Tuning the density of Nb3W4Mo (Cmm2) by biaxial strain in the (001) plane

The question here concerns Nb3W4Mo (Cmm2): for what biaxial strain in the (001) plane is its density equal to 13.337 g/cm³, within 0.030 g/cm³? I address it with vdW-DF, as implemented in SIESTA. The available data are limited to the settings -2, -1, 0, +1 and +2 %.

At -1 %, the starting point, the result is 13.491 g/cm³.

The value so far is too high. Since stretching a crystal usually lowers its density, I move to 0 %, which gives 13.355 g/cm³. This lies within the tolerance of the target, so I end the search here, after two runs.